# On the pressure required for a given density of GaB3N4 (Imm2)

This problem asks for the pressure that brings the density of GaB3N4 (Imm2) to 3.53 g/cm³, within 0.02 g/cm³. Each run is an r2SCAN+D4 calculation in VASP. Only the settings 0, 2, 4, 6 and 8 GPa are available for the runs.

A first run is made at 0 GPa. It gives 3.14 g/cm³.
The current value is too low. It is known that pressure raises the density, so the search continues with 4 GPa, which yields 3.42 g/cm³.
Taking the last two runs and assuming a straight line, the target is expected near 5.6 GPa. The nearest possible setting is 6 GPa, and it gives 3.52 g/cm³.
This result is acceptable within the tolerance, which ends the search.